Our goal is a crystal with a volume per atom of 43.921 Å³, within 0.900 Å³, among 12 crystals with the zinc-blende structure. With PBEsol in Quantum ESPRESSO, we calculate one candidate at a time until we find one.

The following table shows the known mean atomic mass of all candidates.

\begin{tabular}{lr}
\hline
candidate & mean atomic mass (u) \\
\hline
MgO & 20.15 \\
BiSb & 165.37 \\
ZrN & 52.62 \\
HfN & 96.25 \\
AlN & 20.49 \\
CrGe & 62.31 \\
TaSn & 149.83 \\
TaN & 97.48 \\
AuBr & 138.44 \\
ScTe & 86.28 \\
InP & 72.90 \\
NbGe & 82.77 \\
\hline
\end{tabular}

Since earlier results for crystals with the zinc-blende structure show that those with a higher mean atomic mass mostly have a larger volume per atom, we let the mean atomic mass guide our choice.

We begin the search with HfN, obtaining a volume per atom of 14.409 Å³. Too low. A crystal with a higher mean atomic mass should bring us closer, so we try BiSb with 165.37 u, which gives 43.472 Å³. This matches the target of 43.921 Å³, so the search stops after two runs.